The question is at which strain along [111] under uniaxial stress the volume per atom of RuSi (P2_13) reaches 13.270 Å³, within 0.020 Å³. Calculations with vdW-DF-cx in SIESTA 5.4.2 are used to answer it. No settings other than -3, -1.5, 0, +1.5 and +3 % could be computed in this series.

The initial run at 0 % returned 13.167 Å³.

Since the value so far is too low and stretching a crystal usually gives it more volume, the search continued with +1.5 %. This run gave 13.268 Å³. The result agrees with the target of 13.270 Å³ within the tolerance, so no further runs are needed. The search took two runs.